# Screening crystals that contain hydrogen for a target formation energy

The task is to find, among 11 crystals that contain hydrogen, one whose formation energy is -0.615 eV/atom, within 0.030 eV/atom. I calculate candidates one by one with PET-MAD-S 1.6 in UPET. From earlier calculations, the candidates have the following values of mean nearest-neighbour distance.

| candidate | structure | mean nearest-neighbour distance (Å) |
|---|---|---|
| YAlAg2H8 | I-4 | 1.8246 |
| TiH | P4_2/mmc | 1.8630 |
| AlH3 | Cmcm | 1.7046 |
| Li2PdH2 | I4/mmm | 1.8008 |
| LiAlH4 | P-43m | 1.6603 |
| Mg4H7F | Amm2 | 1.9340 |
| BaLiH3 | cubic perovskite | 2.1594 |
| Ac4AsPH4Br2 | C2/m | 2.7265 |
| Mg3H3N | Pm-3m | 2.0871 |
| KLi3H8N4 | I-4 | 1.3278 |
| CaMgH4 | P4/mmm | 2.1422 |

I let earlier results for crystals that contain hydrogen guide the choice. In those, the formation energy is mostly lower where the mean nearest-neighbour distance is larger.

My first calculation is for CaMgH4 and gives -0.361 eV/atom. The value is too high. Next is BaLiH3, with a larger mean nearest-neighbour distance of 2.1594 Å, and it gives -0.613 eV/atom. That is within the tolerance, so this is the crystal the search was for.